We looked for a crystal among 14 crystals of space group Cm whose mean nearest-neighbour distance is 2.266 Å, with a tolerance of 0.030 Å. Each candidate was calculated in turn with PBEsol in GPAW. For every candidate the mean atomic mass is already known, and we list it here.

| candidate | mean atomic mass (u) |
|---|---|
| Na2HgSnSe3S | 79.28 |
| ZrWN | 96.36 |
| GaCuTeSe | 84.96 |
| Al2Ga2Se3S3 | 52.65 |
| TaNb2N3 | 68.13 |
| Ta3W3C5 | 104.95 |
| NaPTeH2O3 | 28.95 |
| TaNb3P4 | 72.95 |
| CdSnTeSe | 109.42 |
| Si4Ge5Pb | 68.27 |
| Ge4SnC | 70.21 |
| Zn3CdHgTe5 | 114.71 |
| Sc2FeBiO6 | 45.07 |
| Ni7IrSi8 | 51.73 |

Among crystals of space group Cm, earlier results show that a larger mean nearest-neighbour distance is mostly found where the mean atomic mass is higher. This guided our choice. First we calculated Si4Ge5Pb: 2.424 Å. Since this is too high, the next candidate should have a lower mean atomic mass. We chose Ni7IrSi8 (51.73 u) and got 2.286 Å. Since this is within the tolerance of the target, we can stop here.